In this example, the question is at which strain along [0001] under uniaxial stress the volume per atom of FeCoPd (P3m1) reaches 12.405 Å³, within 0.005 Å³. To answer it, we run calculations with PBEsol in VASP. Before you choose, check which settings are available. The calculations exist only for -2, -1, 0, +1 and +2 %.

Starting at 0 %, the result is 12.345 Å³.

So far the value is too low. Since stretching a crystal usually gives it more volume, the next setting should lie on the side this points to, so we try +2 %. It gives 12.407 Å³.

Here the result matches the target of 12.405 Å³ within the tolerance, and the search ends.